# Crystals that contain titanium: looking for a chosen volume per atom

Here the task is to find, among 11 crystals that contain titanium, a crystal whose volume per atom is 15.4 Å³, with a tolerance of 0.2 Å³. Each candidate is calculated separately with PBEsol, running Quantum ESPRESSO 7.5. Each candidate comes with a known mean atomic mass, given in this table.

```json
[
  {"candidate": "ZrTiO4 (P4/nbm)", "mean atomic mass (u)": 34},
  {"candidate": "HfTiCN (P3m1)", "mean atomic mass (u)": 63},
  {"candidate": "SrCaTiNbO6 (Pmmm)", "mean atomic mass (u)": 36},
  {"candidate": "TiPbN2 (P4/nmm)", "mean atomic mass (u)": 71},
  {"candidate": "Zr2TiPdSi4 (Pm)", "mean atomic mass (u)": 56},
  {"candidate": "TiPN3 (Amm2)", "mean atomic mass (u)": 24},
  {"candidate": "Ti2INF2 (Pmmm)", "mean atomic mass (u)": 46},
  {"candidate": "TiTaGe2 (Pmm2)", "mean atomic mass (u)": 94},
  {"candidate": "TiInNi2 (Heusler)", "mean atomic mass (u)": 70},
  {"candidate": "Ti3GeO8 (P2)", "mean atomic mass (u)": 29},
  {"candidate": "TiPd (P4/nmm)", "mean atomic mass (u)": 77}
]
```

Within crystals that contain titanium, earlier results point to a trend: the mean atomic mass and the volume per atom mostly increase together. I choose the next candidate with this in mind.

The first candidate is TiPN3. It gives 12.7 Å³. That is too low, so I turn to a crystal with a higher mean atomic mass: Zr2TiPdSi4, at 56 u. It gives 15.8 Å³. Drawing a straight line through the two latest points, I expect the target at a mean atomic mass of about 52 u. I take Ti2INF2, at 46 u, the nearest one left, and obtain 15.3 Å³. That is within the tolerance, so this is the crystal I was looking for.